### Which of the crystals that contain aluminium meets the band gap requirement

This memo describes a search among 15 crystals that contain aluminium for a crystal whose band gap is 2.8 eV, within 0.3 eV. Each candidate is calculated in turn with HSEsol in VASP. The calculations were performed on crystal structures previously relaxed with PBE.

Below is a table of the candidates and their known mean atomic mass.

```
candidate      structure  mean atomic mass (u)
Al2SbP              P3m1                    52
AlIn5Sb4P2          P3m1                    96
Cs2AlAgBr6         Fm-3m                    88
MgAlGaO4             R3m                    26
AlGa3InAs5          Imm2                    73
AlPO4               P2_1                    20
Sc8AlGaN10          R-3m                    30
Al3InSb2P2            Cm                    63
AlGaAg2S4            I-4                    55
AlIn3As4           P-43m                    84
AlIn4AuAs5P           Cm                    91
AlSb         zinc blende                    74
SrTiAl2O6            R32                    29
YAlO3               R-3c                    33
Al2GaN3            P-3m1                    28
```

For crystals that contain aluminium, earlier results indicate that the band gap is mostly smaller where the mean atomic mass is higher. The choice of candidates follows this trend. First, Sc8AlGaN10 is calculated, giving 1.0 eV. That is too low. A candidate with a lower mean atomic mass is needed, so AlPO4 (20 u) comes next and gives 7.3 eV. This is too high, so the next candidate has a higher mean atomic mass: SrTiAl2O6, whose mean atomic mass is 29 u. It gives 3.0 eV. With this result, the search for a crystal near 2.8 eV is complete.